The target is a mean nearest-neighbour distance of 2.0677 Å, within 0.0300 Å, and the candidates are 12 crystals of space group P4/mmm. Calculations with PET-OMat-S in UPET 0.3.1 are run for one of them at a time. The mean atomic mass is already known for each candidate, as listed below.

| candidate | mean atomic mass (u) |
|---|---|
| K2FeAgH6 | 24.80 |
| MgIn | 69.56 |
| AlFeBi2O6 | 59.68 |
| FeCu | 59.70 |
| K2TaSbO6 | 47.69 |
| Ca2MnCuO6 | 29.46 |
| TaVIr2 | 154.08 |
| TaNb3Co12 | 72.93 |
| FeCo3 | 58.16 |
| GaNi5P | 56.31 |
| In4CuAu | 119.97 |
| GdIn5Rh | 119.18 |

We are guided by earlier results for crystals of space group P4/mmm, in which those with a higher mean atomic mass mostly show a larger mean nearest-neighbour distance. First we calculate TaNb3Co12 and obtain 2.5740 Å. That is too high, so we turn to a crystal with a lower mean atomic mass: K2FeAgH6, whose mean atomic mass is 24.80 u. It gives 1.9340 Å. If we draw a straight line through the last two results, the target falls at a mean atomic mass of roughly 34.85 u. The closest candidate left is Ca2MnCuO6, at 29.46 u, which yields 2.0590 Å. This is the crystal we were looking for, and the search ends here.